Which of 9 crystals of three elements has a mean nearest-neighbour distance of 2.431 Å, within 0.030 Å? I calculate the mean nearest-neighbour distance with BLYP in Quantum ESPRESSO, one candidate at a time. The mean atomic mass of each candidate is already known and listed below.

```
candidate     structure  mean atomic mass (u)
TiMoN2         P6_3/mmc                    43
SiGeO4             Cmmm                    27
NbFeP      half-Heusler                    60
La2AsN           P4/mmm                    92
Mg3PbF8           Pm-3m                    36
Sr3PbF8           Pm-3m                    52
YPdBi      half-Heusler                   135
V2GeC          P6_3/mmc                    47
YNbO4             P-4m2                    41
```

To pick candidates, I rely on what earlier results show for crystals of three elements: those with a higher mean atomic mass mostly have a larger mean nearest-neighbour distance.

My first calculation is for TiMoN2, which gives 2.181 Å. Too low. The next candidate should have a higher mean atomic mass, so I pick NbFeP (60 u), which gives 2.443 Å. This is the crystal I was after, which ends the search.